Selecting from crystals that contain bismuth by minimum direct gap

This brief records a search among 13 crystals that contain bismuth for a minimum direct gap of 0.935 eV (tolerance 0.060 eV). Each candidate is calculated in turn with VASP at the r2SCAN+D3(BJ) level. The structures used here are those obtained from an earlier relaxation with PBE. Known values of mean atomic mass for the candidates are listed in the following table.

```
candidate     structure  mean atomic mass (u)
BiSb3Te5Se           Cm                 129.1
Li3Bi          P6_3/mmc                  57.4
Bi3SbTe5Se           Cm                 146.6
Bi2SeO2          I4/mmm                 105.8
K2CuBiCl6         Fm-3m                  56.3
Bi2Sb2Te3Se3         Cm                 128.1
LaBiTe3            Cmcm                 146.1
AlBiSe3             R3c                  94.6
Ag3Bi2SbS6        P-3m1                  88.0
RbTlBi2O4            C2                  96.5
K2CuBiI6          Fm-3m                 111.2
Cs2TlBiBr6        Fm-3m                 115.9
K2CuBiBr6         Fm-3m                  83.0
```

Previous calculations on crystals that contain bismuth show that a smaller minimum direct gap is mostly found together with a higher mean atomic mass. The next candidate is chosen with this in mind.

1. K2CuBiBr6 is calculated first. Its minimum direct gap is 1.712 eV.
2. Being too high, the last result points to a higher mean atomic mass. Cs2TlBiBr6, with 115.9 u, is calculated next and gives 2.077 eV.
3. Against expectation, Cs2TlBiBr6 gives a value further from the target. Mean atomic mass evidently does not decide the outcome alone, and the search proceeds. Since the value exceeds the target, the next candidate has a higher mean atomic mass. This is Bi3SbTe5Se (146.6 u), which yields 0.644 eV.
4. A linear estimate places the target at a mean atomic mass of about 140.4 u. The closest remaining choice, LaBiTe3 with 146.1 u, returns 0.314 eV.
5. The value for LaBiTe3 runs counter to the rule of thumb, moving away from the target. Mean atomic mass is therefore not the sole guide, and further candidates are considered. Being too low, the last result points to a lower mean atomic mass. Bi2Sb2Te3Se3, with 128.1 u, is calculated next and gives 0.925 eV.

This is the crystal that was sought, and the search ends here.